## Determination of the biaxial strain in the (0001) plane that sets the density of Hg5TeSeS3 (R3m)

For Hg5TeSeS3 (R3m), the biaxial strain in the (0001) plane is varied until the density equals 7.90 g/cm³ within 0.02 g/cm³. Each run uses PBE+D3 in SIESTA. The available settings are restricted to -4.5, -3, -1.5 and 0 %.

Run 1 is made at 0 %. Result: 7.67 g/cm³. So far the result is too low. It is known that stretching a crystal usually lowers its density. The next setting is therefore -3 %, and it yields 7.89 g/cm³. With this result inside the tolerance of the target, the search is complete.